Task: find the biaxial strain in the (0001) plane at which Na2LiSbO4 (P-6m2) has an in-plane stress of -0.9 GPa (tolerance 0.2 GPa). Calculations are run with PBEsol in VASP. Runs are possible only at the following settings: -1, -0.5, +0.5 and +1 %.

Starting at -1 %, a value of -2.0 GPa is found.

The value so far is too low. Since more stretching needs more tensile stress, the next setting was taken on the side this indicates: -0.5 %, which gave -1.0 GPa.

The value is within the tolerance, and the search was stopped here, after two runs.